Runs with HSE06@PBE in GPAW 26.7.0 search for the thickness of a film with (11-20) faces that brings the ionisation energy of GaP (wurtzite) to 6.10 eV, within 0.02 eV. These calculations used structures already relaxed with PBEsol. At 3.8, 5.7, 7.7 and 9.6 Å a run is possible, and at no other setting.

Starting at 3.8 Å yields 6.29 eV. Already at an end of the range, the first run gave a value that is too high. That leaves settings on one side only. Next is 5.7 Å, which gives 6.11 eV. Close enough to 6.10 eV. The search stops after two runs.